Candidate selection for a required longitudinal speed of sound among crystals that contain nickel

The task is to find which of 14 crystals that contain nickel has a longitudinal speed of sound of 4.7 km/s, to within 0.1 km/s. The longitudinal speed of sound is calculated for one candidate at a time with MACE-MPA-0 in MACE 0.3.16. Previous calculations provide the mean nearest-neighbour distance for each candidate, as follows.

| candidate | mean nearest-neighbour distance (Å) |
|---|---|
| Cd3Ni2AgPtSn3 (Pm) | 2.6884 |
| FeNi3Pd2 (P4mm) | 2.5673 |
| HfNbNi6 (P-6m2) | 2.5308 |
| Zn2Ni5Cu (I4/mmm) | 2.5323 |
| FeNi6Pt (Pmm2) | 2.5114 |
| NiCuIr (P3m1) | 2.5382 |
| FeNiSi4 (R-3m) | 2.3253 |
| Co2NiPd (R-3m) | 2.5066 |
| ErNi4Ag (F-43m) | 2.5918 |
| Ni2Ru2Si3Ge (Pm) | 2.3863 |
| Fe3Ni4Ir2 (Fmm2) | 2.5358 |
| CoNiRu2 (P-6m2) | 2.5642 |
| HfCoNiSi2 (Cccm) | 2.3723 |
| Ni12PdPt2 (C2/m) | 2.4927 |

The selection draws on earlier results for crystals that contain nickel, in which a larger mean nearest-neighbour distance has mostly been accompanied by a lower longitudinal speed of sound.

We began with FeNi3Pd2, which gives 5.4 km/s. Since the value is too high, the search moves to a larger mean nearest-neighbour distance and takes Cd3Ni2AgPtSn3 (2.6884 Å), which yields 3.4 km/s. The last two results, joined by a straight line, point to a mean nearest-neighbour distance of about 2.6097 Å. ErNi4Ag, with 2.5918 Å, is the closest remaining candidate and gives 4.8 km/s. This crystal fits the target, and the search stops here.